For Mo2SeS3 (P3m1), we search for the strain along [11-20] under uniaxial stress that brings the minimum direct gap to 1.506 eV within 0.010 eV. Each run is a GLLB-SC calculation in GPAW. The crystal structures had been relaxed with PBE+D3(BJ) before these calculations. We can run the calculation at 0, +1.2, +2.4 and +3.6 %, and at no other setting.

The first run, at 0 %, gives 1.613 eV.

Because the first run already sat at the end of the range and came out too high, every remaining setting lies on one side of it. We therefore continued with +1.2 % and obtained 1.510 eV. The result lies within the tolerance, which completes the search after two runs.